We have 13 crystals that contain lanthanum, and we want the one whose effective electron mass comes to 0.30 mₑ, give or take 0.05 mₑ. Each candidate gets its own PBEsol calculation in Quantum ESPRESSO.

Here is the band gap for each candidate, known from earlier calculations:

```
candidate	structure	band gap (eV)
NaLaAu4O8	I-4	1.6
LaSc5GaN7	Cm	0.4
CsLaTe2	R-3m	1.5
LiLaTi2O6	P4/mmm	2.0
La2Ti2O7	Fd-3m	2.9
LaScO3	R-3c	4.1
BaLa2ZrO6	P2_1/c	2.4
LaTaPb2O6	C2/m	1.8
LaYAl2O6	I-42m	3.6
Li4LaNbN4	P2/m	0.9
LiLaW2O8	I-4	4.1
LaTeCl	P4/nmm	0.4
LaZrNO2	I2_12_12_1	2.2
```

Earlier results give a useful rule for crystals that contain lanthanum: where the band gap is larger, the effective electron mass is mostly larger as well. We let this guide the choice. We start with CsLaTe2, and its effective electron mass comes out as 0.49 mₑ. The result exceeds the target. The next choice, Li4LaNbN4, has a smaller band gap of 0.9 eV and gives 0.51 mₑ. With Li4LaNbN4 we actually got further from the target, which the rule of thumb didn't predict. Clearly the band gap doesn't decide everything. To bring the value down, the next candidate needed a smaller band gap, so I took LaSc5GaN7 (0.4 eV), which gave 0.30 mₑ. That matches the target of 0.30 mₑ, and we can stop after three runs.